### Adjusting the pressure to obtain a chosen c-axis phonon-limited resistivity at 300 K for Mg (hcp)

The aim of this part is to find the pressure at which the c-axis phonon-limited resistivity at 300 K of Mg (hcp) reaches 3.35 μΩ cm, to within 0.04 μΩ cm, using r2SCAN calculations in the unnamed plane-wave code. Only the settings 0, 2, 4, 6 and 8 GPa were available for the runs.

A first run was made at 0 GPa and gave 3.86 μΩ cm. Run one used an end setting and came out too high. That leaves settings on one side only. Next is 2 GPa, which gives 3.57 μΩ cm. A linear estimate from the last two runs puts the target near 3.5 GPa, so I chose the nearest available setting, 4 GPa, where the result is 3.34 μΩ cm. Since this result lies within the tolerance, the search was complete after three runs.